For La5YO9 (R3), I searched for the biaxial strain in the (0001) plane that gives a volume per atom of 16.543 Å³ within 0.020 Å³, using calculations with SevenNet-0 in SevenNet 0.13.0. My calculations are limited to the settings 0, +1.2, +2.4 and +3.6 %.

I began with a run at 0 %, which gave 16.157 Å³.
Because stretching a crystal usually gives it more volume, and my value was too low, I tried +2.4 % next and obtained 16.427 Å³.
I drew a straight line through my last two results, which crosses the target near +3.4 %. The nearest setting available was +3.6 %, giving 16.542 Å³.
Because this result is within the tolerance of the target, I did not need any further runs.